Which of 9 crystals of space group C222 has a minimum direct gap within 0.1 eV of 4.1 eV? Candidates are calculated one by one with PBE in CP2K 2026.2. The table lists the mean nearest-neighbour distance of each candidate, taken from earlier calculations.

```
candidate,mean nearest-neighbour distance (Å)
ZrGe2O6,1.780
Zr2HfSnO8,2.075
Zr3HfS8,2.537
Zr2HfGeO8,2.005
ZrTi3O8,1.957
ZnCd3PbTe4Se,2.781
ZnCd3HgTe4Se,2.741
ZrHf3O8,2.055
Zr2HfSiO8,1.930
```

The candidates are crystals of space group C222. For such crystals of space group C222, earlier results link a larger mean nearest-neighbour distance with a smaller minimum direct gap in most cases. The choice relies on this link.

The first calculation, for ZnCd3HgTe4Se, yields a minimum direct gap of 0.2 eV. The result is too low, so the next candidate has a smaller mean nearest-neighbour distance: Zr2HfSiO8, at 1.930 Å. It gives 3.3 eV. Below target. Next is ZrGe2O6, chosen for its smaller mean nearest-neighbour distance (1.780 Å), with the result 4.1 eV. This crystal is the one that was looked for, and the search ends here.